The pressure at which the lattice parameter a of Cs2NaYCl6 (Fm-3m) reaches 10.63 Å, within 0.02 Å, was sought by calculations at the PBEsol level with Quantum ESPRESSO 7.5. No runs can be carried out except at 0, 0.5, 1 and 1.5 GPa.

At 1.5 GPa, a value of 10.44 Å was obtained in the first run.

A value that is too low has been obtained up to this point. Since pressure usually shortens the lattice parameters, the setting 0.5 GPa is selected next, and the result is 10.58 Å.

A straight line through the last two runs reaches the target at about 0.14 GPa. The nearest available setting, 0 GPa, was used next and gave 10.66 Å.

The target of 10.63 Å is bracketed by the results for 0 GPa and 0.5 GPa, two neighbouring settings, yet it is not met within the tolerance by either. Of the two, 0 GPa comes closest, with 10.66 Å. If a straight line is drawn between the results, the target is reached at about 0.19 GPa.